Determination of the biaxial strain in the (001) plane required for a target density in HfTi3O8 (Cm)

The aim was to identify the biaxial strain in the (001) plane at which HfTi3O8 (Cm) has a density of 5.053 g/cm³, within 0.010 g/cm³. To this end, r2SCAN calculations were carried out with VASP. No runs are possible at settings other than -2, -1, 0, +1 and +2 %.

The first calculation, performed at 0 %, yielded 5.164 g/cm³. The value obtained so far was too high. Since stretching a crystal usually lowers its density, the search moved to +2 %, which gave 5.052 g/cm³. With this value, the target is reproduced within the tolerance, and the search was terminated.